The aim is to find the biaxial strain in the (0001) plane that brings the density of CuPtSn2 (P-3m1) to 10.41 g/cm³, within 0.02 g/cm³. This is done by a sequence of calculations with WC in SIESTA 5.4.2. The settings open to calculation are restricted to -1, 0, +1 and +2 %.

The first run, at 0 %, gives 10.53 g/cm³. The value obtained so far is too high. Since stretching a crystal usually lowers its density, the next run is made at +2 %, which gives 10.28 g/cm³. A straight line through the last two runs reaches the target at about +1.0 %. The nearest available setting is +1 %, which gives 10.40 g/cm³. With this result the target of 10.41 g/cm³ is reached within the tolerance, and the search is ended.